The aim here is to find the strain along [001] under uniaxial stress that gives IrO2 (rutile) a transverse strain of −0.72 % within 0.09 %. All calculations were done with LAK in VASP. Only -3, -1.5, +1.5 and +3 % can be used as settings.

The first run, at +1.5 %, gives −0.47 %. At this point the result was too high. It is known that a crystal that is stretched in one direction usually shrinks across it, so the next run used +3 % and gave −0.90 %. No available setting meets the tolerance. The target of −0.72 % lies between the results for +1.5 % and +3 %, which are neighbouring settings, but neither is close enough. The closer of the two is +3 %, with −0.90 %. A straight line between the two results reaches the target at about +2.4 %.